The aim is to find the share of As replaced by Bi at which Cd2Ge2As3P (C2) has a longitudinal speed of sound of 4.18 km/s, to within 0.07 km/s. I use PET-OMat-S in UPET 0.3.1. Available settings: 0, 33.3, 66.7 and 100 %. Calculations at other settings are not possible.

Starting at 66.7 %, I get 3.20 km/s.
This is too low. A single run does not tell me the direction, so I add a run at 100 % and get 2.88 km/s.
The last step went the wrong way, so I try 33.3 %, on the other side. It gives 3.66 km/s.
That moved toward the target without reaching it. The next run is further on, at 0 %, and gives 4.21 km/s.
It matches the target of 4.18 km/s within the tolerance. Search complete.
By interpolation, the setting for exactly 4.18 km/s is about 1.8 %.

Below are the runs described above, listed from first to last.

| share replaced (%) | longitudinal speed of sound (km/s) |
|---|---|
| 66.7 | 3.20 |
| 100 | 2.88 |
| 33.3 | 3.66 |
| 0 | 4.21 |